The task is to find, among 13 point defects in crystals that contain nitrogen, a crystal with a defect formation energy of 9.951 eV. The tolerance is 0.400 eV. The calculations use PBE in VASP 6.6.1, one candidate at a time.

The following table lists the outward shift of the neighbours of the candidates. Each value is taken from earlier calculations.

<table>
<tr><th>candidate</th><th>crystal structure</th><th>defect</th><th>mean outward shift of neighbours (Å)</th></tr>
<tr><td>SiGeSnN4</td><td>P2_1/m</td><td>Ge-on-Sn antisite, cell of 28 atoms</td><td>−0.13</td></tr>
<tr><td>Zr2Hf3C2N3</td><td>Cm</td><td>Hf vacancy (site 3 of 3), cell of 29 atoms</td><td>0.13</td></tr>
<tr><td>Na3BN2</td><td>P2_1/c</td><td>Na vacancy (4-fold site), cell of 23 atoms</td><td>0.15</td></tr>
<tr><td>KLiHfN2</td><td>P-4m2</td><td>Hf vacancy, cell of 29 atoms</td><td>0.40</td></tr>
<tr><td>Sc4AlN5</td><td>C2/m</td><td>N vacancy (next to 1 Al and 5 Sc), cell of 29 atoms</td><td>0.08</td></tr>
<tr><td>Sc2AlInN4</td><td>Pmmm</td><td>In vacancy, cell of 31 atoms</td><td>0.10</td></tr>
<tr><td>Si3Ge3N8</td><td>R-3m</td><td>Si-on-Ge antisite, cell of 28 atoms</td><td>−0.07</td></tr>
<tr><td>HfNbCN</td><td>P4/mmm</td><td>N vacancy, cell of 31 atoms</td><td>0.04</td></tr>
<tr><td>AlN</td><td>–</td><td>N vacancy, sheet, cell of 31 atoms</td><td>−0.05</td></tr>
<tr><td>W3MoN4</td><td>Cm</td><td>N vacancy (next to 6 W), cell of 23 atoms</td><td>−0.03</td></tr>
<tr><td>ZrHf2CN2</td><td>P-3m1</td><td>C vacancy, cell of 23 atoms</td><td>0.06</td></tr>
<tr><td>YSc2InN4</td><td>Pmm2</td><td>Y vacancy, cell of 31 atoms</td><td>0.13</td></tr>
<tr><td>Zr2HfN3</td><td>I4/mmm</td><td>Hf vacancy, cell of 29 atoms</td><td>0.13</td></tr>
</table>

Earlier results for point defects in crystals that contain nitrogen show a pattern. Those with a larger outward shift of the neighbours mostly have a higher defect formation energy. This guides our choice among them.

The first crystal tried is the Hf vacancy in Zr2Hf3C2N3. The result is 4.400 eV. The value is too low. We therefore choose a crystal with a larger outward shift of the neighbours. That crystal is the Hf vacancy in KLiHfN2, with 0.40 Å. It gives 10.106 eV. The value meets the target of 9.951 eV. The search ends with this crystal.